The aim is to find, among 11 crystals that contain titanium, one with a Debye temperature of 930 K to within 20 K. Each candidate was calculated in turn with PBEsol in the unnamed plane-wave code.

Each candidate's mean atomic mass, already known, is given below.

```
candidate,mean atomic mass (u)
Ti3Mo2 (R-3m),67.10
TiW2CN2 (Amm2),75.93
BaSrTi2O6 (Fm-3m),41.67
TiTaW2 (Heusler),149.12
Ti3VCN3 (P4mm),31.07
Ti3NbN4 (Pmmm),36.57
TiVWSi6 (P2),50.13
TiCuAg2 (P3m1),81.79
Zr2TiN3 (P-3m1),45.39
TiAlIr (I4mm),89.02
HfTi2TaN4 (I-4m2),63.90
```

The choice is guided by earlier results for crystals that contain titanium: in these, a higher mean atomic mass usually comes with a lower Debye temperature.

For Ti3Mo2, the first candidate, the Debye temperature is 381 K. The result is below the target, so we moved to Ti3VCN3, whose mean atomic mass is lower at 31.07 u. It gives 937 K. This is the crystal sought, so the search ends here.